We wish to know the share of Mo replaced by Ti at which the density of Mo (bcc) comes to 4.627 g/cm³, give or take 0.300 g/cm³. Calculations with PBEsol, carried out in Quantum ESPRESSO 7.5, will settle the question. Runs are available at 0, 25, 50, 75 and 100 % only, so the answer must be sought among these settings.

A first calculation at 50 % yields 7.806 g/cm³. Since the result is too high and its trend is not yet known, a second calculation is carried out at 0 %, giving 10.377 g/cm³. The last step went the wrong way, so the next run is on the other side, at 75 %. It gives 6.234 g/cm³. We moved in the right direction but fell short, and the next run is therefore at 100 %. It yields 4.806 g/cm³. That result is close enough to the target of 4.627 g/cm³, and the search ends after four runs.

The runs described above are listed in the table below, in the order in which they were carried out.

```
share replaced (%)	density (g/cm³)
50	7.806
0	10.377
75	6.234
100	4.806
```